This section searches 10 crystals that contain indium for a band gap of 2.19 eV within 0.08 eV. Each candidate is calculated in turn with GLLB-SC in GPAW. The crystal structures come from an earlier relaxation with PBE. The table below lists the known mean atomic mass of every candidate.

```
candidate   structure  mean atomic mass (u)
Al2InN3          P3m1                 35.13
ScAlIn2N4        P2/m                 44.70
Al3In2BN6        P3m1                 33.79
AlGaInP3         P3m1                 50.74
Al2In3BN6        P31m                 41.11
AlGaIn2As4       Pmm2                 78.25
InS              Pnnm                 73.44
GaInTe2          I222                109.94
Al5InN6            Cm                 27.81
GaInP2          P-4m2                 61.62
```

Earlier results for crystals that contain indium show that those with a higher mean atomic mass mostly have a smaller band gap. This guides the choice of candidates.

For the first candidate, Al2In3BN6, the calculation yields 1.73 eV.

The value falls short of the target, so we move to Al5InN6, whose mean atomic mass of 27.81 u is lower. It gives 3.98 eV.

A straight line through the last two results puts the target at a mean atomic mass of about 38.39 u. Of the remaining candidates, Al2InN3 comes closest, with 35.13 u, and gives 2.23 eV.

The value lies within the tolerance, so this is the crystal in question and no further candidates need checking.